Task: find which of 11 point defects in crystals that contain sulfur has a change in volume per atom of 0.972 %, within 0.100 %. Change in volume per atom is calculated one candidate at a time with PET-OMat-S in UPET 0.3.1. Earlier calculations provide the following distances to the site's neighbours for the candidates.

| candidate | crystal structure | defect | mean distance to neighbours (Å) |
|---|---|---|---|
| Zn8Se3S5 | P3m1 | 12.5% Cu | 2.384 |
| CdHg5SeS5 | P3m1 | P-doped, cell of 36 atoms | 2.476 |
| Mg6SeS5 | P3m1 | Sb-doped, cell of 48 atoms | 2.741 |
| RbLaS2 | R-3m | P-doped, cell of 28 atoms | 2.942 |
| SnS2 | I4_1/amd | Fe-doped, cell of 24 atoms | 2.307 |
| ZnHgS2 | Cm | Mg-doped, cell of 36 atoms | 2.506 |
| Zn2CdHgS4 | R3m | Se-doped, cell of 32 atoms | 2.587 |
| CdSO4 | Pmn2_1 | Ga-doped, cell of 24 atoms | 2.289 |
| Zn3CdHg2S6 | P3m1 | Ga-doped, cell of 36 atoms | 2.381 |
| Rb2PtS2 | Immm | 25% Au | 2.537 |
| YCuSO | Pmm2 | N-doped, +1.6% biaxial strain in the (001) plane, cell of 32 atoms | 2.070 |

For point defects in crystals that contain sulfur, earlier results link a larger distance to the site's neighbours to a larger change in volume per atom in most cases. This trend guides which candidate comes next. The first candidate is Fe-doped SnS2, with a change in volume per atom of −2.171 %. To raise the value, Sb-doped Mg6SeS5 (distance to the site's neighbours 2.741 Å, so larger) is tried: 1.120 %. The result is above target. Next is Se-doped Zn2CdHgS4, with a smaller distance to the site's neighbours of 2.587 Å, giving 0.921 %. That meets the target within the tolerance. This crystal is the one sought, and the search ends here.